# Finding the biaxial strain in the (110) plane for a target mean nearest-neighbour distance in Ta3Au (Pm-3n)

At which biaxial strain in the (110) plane does the mean nearest-neighbour distance of Ta3Au (Pm-3n) come to 2.670 Å, within 0.002 Å? This is answered with calculations in VASP, using PBEsol. The available settings are limited to -3, -1.5, 0, +1.5 and +3 %.

The first setting tried is 0 %. The calculation gives 2.665 Å. The last value was too low. It is known that stretching a crystal usually moves its atoms apart. We therefore try +3 %. With this setting the result is 2.675 Å. By a linear estimate, the target lies at about +1.5 %. We take the nearest available setting, +1.5 %. The result is 2.669 Å. The result lies within the tolerance. The search took three runs in total.

The runs described above are summarized in the next table. Their order is the order in which they were made.

\begin{tabular}{lr}
\hline
strain (\%) & mean nearest-neighbour distance (Å) \\
\hline
0 & 2.665 \\
3 & 2.675 \\
1.5 & 2.669 \\
\hline
\end{tabular}